### Cd4Te3Se (P3m1): finding the biaxial strain in the (0001) plane that gives the wanted volume per atom

At what biaxial strain in the (0001) plane does the volume per atom of Cd4Te3Se (P3m1) reach 35.00 Å³, within 0.09 Å³? We answer this with PBE calculations in VASP 6.6.1. Pick from -2, -1, 0, +1 and +2 %. Those are the only settings we can run.

We start at 0 %. The result is 34.62 Å³. The last value was too low. Since stretching a crystal usually gives it more volume, the right move is toward +2 %. The result there is 35.48 Å³. A straight line through the last two points meets the target at roughly +0.9 %. So we try +1 % next. The result is 35.05 Å³. This is close enough to the target of 35.00 Å³, and we stop after three runs.

The following table sums up the runs. Rows follow the order in which they were made.

```
strain (%)  volume per atom (Å³)
0                          34.62
2                          35.48
1                          35.05
```